For a set of 14 crystals that contain tantalum, the task is to find one with a mean nearest-neighbour distance of 2.05 Å, within 0.02 Å. Candidates are calculated one by one with SevenNet-l3i5 in SevenNet 0.13.0. The following table gives the known mean atomic mass of each candidate.

| candidate | mean atomic mass (u) |
|---|---|
| Ta3NbC4 (Pm-3m) | 85 |
| Ta2As3 (C2/m) | 117 |
| BaSrTa2O6 (Fm-3m) | 68 |
| TaAgO3 (cubic perovskite) | 67 |
| Zr2HfTaO8 (Amm2) | 56 |
| TaV2MoCN3 (P3m1) | 54 |
| TaNb2SbO10 (P4mm) | 46 |
| TaC (rock salt) | 96 |
| Ta3NbC4 (P2/c) | 85 |
| HfTa3O8 (C2/m) | 71 |
| Ta2NbMoS8 (Pmmm) | 67 |
| ZrTi2TaN4 (C2/m) | 53 |
| Ti2TaNi2PdGe3 (Amm2) | 80 |
| LiTaGeO5 (C2/c) | 43 |

The next candidate was chosen using a trend from earlier results for crystals that contain tantalum: a higher mean atomic mass mostly goes with a larger mean nearest-neighbour distance. The first candidate is TaC, and its mean nearest-neighbour distance comes out as 2.24 Å. Since the value is too high, the next candidate is HfTa3O8, with a lower mean atomic mass of 71 u. Its result is 2.04 Å. This crystal is therefore the one the search was looking for.